For WSe2 (P6_3/mmc), we search for the biaxial strain in the (0001) plane that gives a maximum zone-centre phonon frequency without LO shift of 306.47 cm⁻¹ within 0.40 cm⁻¹, using LDA in SIESTA. For this question, the data set offers runs at 0, +1, +2 and +3 % and nowhere else.

Starting at 0 %, the calculation gives 309.21 cm⁻¹. A value that is too high at the outermost setting leaves only one direction open. The search therefore tries +1 % next and obtains 306.45 cm⁻¹. With this result inside the tolerance, the search is complete.